Among 13 crystals of two elements, a crystal with a density of 1.910 g/cm³ is sought, with a tolerance of 0.400 g/cm³. Each candidate is calculated in turn, using AM05 in ABINIT. The mean atomic mass of each candidate is already known and listed below.

| candidate | mean atomic mass (u) |
|---|---|
| CaH2 (fluorite) | 14.03 |
| MoP (WC type) | 63.46 |
| TlCl (rock salt) | 119.91 |
| WP (WC type) | 107.41 |
| TiAl (P4/mmm) | 37.42 |
| BeSe (wurtzite) | 43.99 |
| TaP (WC type) | 105.96 |
| BaO (rock salt) | 76.66 |
| SrO (rock salt) | 51.81 |
| BeS (wurtzite) | 20.54 |
| SnO2 (rutile) | 50.24 |
| BN (zinc blende) | 12.41 |
| GaF3 (ReO3 type) | 31.68 |

The choice of candidates rests on earlier results for crystals of two elements. In these, the density is mostly higher where the mean atomic mass is higher. The first calculation is for BeS. It yields a density of 2.397 g/cm³. The result is above the target. The next candidate, CaH2, has a lower mean atomic mass of 14.03 u and gives 1.782 g/cm³. This crystal is therefore the one that was sought.